The strain along [111] under uniaxial stress required for CaO (rock salt) to have an isotopically pure lattice thermal conductivity at 300 K of 28.97 W/(m K), within a tolerance of 0.30 W/(m K), is found through a series of PBEsol calculations in VASP. Runs can be carried out at -1.6, -0.8, 0, +0.8 and +1.6 %, and at no other setting.

The opening run is made at 0 % and gives 27.27 W/(m K). The result lies below the target. Since one run alone does not indicate the direction, a second run follows at +0.8 %, giving 25.30 W/(m K). The last two runs, joined by a straight line, point to roughly -0.69 %. At -0.8 %, the closest setting that can be used, the result is 28.16 W/(m K). By a linear estimate through the last two points, the target lies at about -1.25 %. The next run therefore uses -1.6 % and gives 29.01 W/(m K). This value lies within the tolerance of the target, so the search stops here.

The runs described above are listed below in the order in which they were performed.

```
strain (%),"lattice thermal conductivity at 300 K, single isotopes (W/(m K))"
0,27.27
0.8,25.30
-0.8,28.16
-1.6,29.01
```